### Screening crystals of three elements for a given mean nearest-neighbour distance

To find which of 11 crystals of three elements has a mean nearest-neighbour distance of 3.08 Å within 0.04 Å, we run PBE calculations in GPAW 26.7.0, one candidate at a time. We already know the mean atomic mass of each candidate, collected in the table below.

```
candidate	structure	mean atomic mass (u)
Ge2SnS3	P-3m1	60
Li2InAu	F-43m	81
GeSnC2	P3m1	54
Al2AsN	P3m1	36
YScSb2	P4/mmm	94
MgRhAs2	R3m	69
ZrFeH2	Cmmm	37
GaIn2As3	Cc	87
Al2CS	R-3m	25
CsW2O6	Fd-3m	66
Pb2TeS	R-3m	144
```

The choice is guided by earlier results for crystals of three elements: those whose mean atomic mass is higher mostly have a mean nearest-neighbour distance that is larger.

1. The search opens with MgRhAs2, and its mean nearest-neighbour distance is 2.42 Å.
2. Since the result is below the target, the next candidate should have a higher mean atomic mass. We pick Pb2TeS (144 u), which gives 3.09 Å.

The result of 3.09 Å for Pb2TeS is close enough to 3.08 Å, so we stop here after two runs.